**Tuning the density of Ni3Pd2RuSi3 (Amm2) through the biaxial strain in the (001) plane**

To find the biaxial strain in the (001) plane at which Ni3Pd2RuSi3 (Amm2) attains a density of 8.34 g/cm³, within 0.02 g/cm³, we performed a series of revPBE calculations with SIESTA. Since runs are possible only at -1.5, 0, +1.5 and +3 %, the answer is restricted to these values.

At 0 %, the initial run gives 8.24 g/cm³. It is known that stretching a crystal usually lowers its density. As the current result was too low, this pointed to -1.5 % as the next setting, and the run there gave 8.35 g/cm³. This value lies within the tolerance, so the search was complete after two runs. Interpolation between the existing runs indicates that exactly 8.34 g/cm³ corresponds to a setting of about -1.36 %.